I am looking for a crystal among 12 films with (11-20) faces whose ionisation energy is 6.0 eV, give or take 0.1 eV. Each candidate is calculated separately with r2SCAN in GPAW 26.7.0.

The table below lists the band gap of each candidate from earlier calculations.

```
candidate         crystal structure             film  band gap (eV)
NbSiC2(11-20)                   R3m            6.4 Å           0.15
ZnBeCdSe3(11-20)               P3m1            5.9 Å           2.47
Cd2HgS3(11-20)                 P3m1            4.1 Å           2.07
KBiS2(11-20)                   R-3m            6.2 Å           0.97
KBrO3(11-20)                    R3m            8.9 Å           4.59
Si2Ge(11-20)                   P3m1  5.8 Å, H-capped           1.75
SiSn(11-20)                wurtzite  8.4 Å, H-capped           1.77
Al2InSb3(11-20)                P3m1            4.4 Å           1.66
In2SbAs(11-20)                  R3m            4.5 Å           1.56
KHgAs(11-20)               P6_3/mmc            6.8 Å           0.46
AlInAs2(11-20)                 P3m1            8.3 Å           1.81
SiGe(11-20)                wurtzite  7.9 Å, H-capped           1.96
```

Among films with (11-20) faces, a larger band gap has mostly gone with a higher ionisation energy in earlier results, so I chose the next candidate on that basis.

The first calculation, for NbSiC2(11-20), gives an ionisation energy of 4.2 eV.

The value lies below the target, which points to a larger band gap. The next candidate is Cd2HgS3(11-20), with 2.07 eV, and it yields 6.0 eV.

That matches the target of 6.0 eV, and the search ends after two runs.